To find the biaxial strain in the (0001) plane that brings the volume per atom of Zn2Cd3Hg2Te7 (R3m) to 34.59 Å³ (tolerance 0.02 Å³), we ran a series of CHGNet 0.3.0 calculations in the chgnet package. Only the settings 0, +0.75, +1.5 and +2.25 % are accessible in the present set of runs.

The first run, at 0 %, gives 34.46 Å³. At this stage the result was too low. It is known that stretching a crystal usually gives it more volume, so +1.5 % was chosen next, giving 34.68 Å³.

A straight line through the last two runs reaches the target at about +0.89 %. The nearest available setting, +0.75 %, gives 34.58 Å³. With 34.58 Å³ at +0.75 %, the search ends after three runs.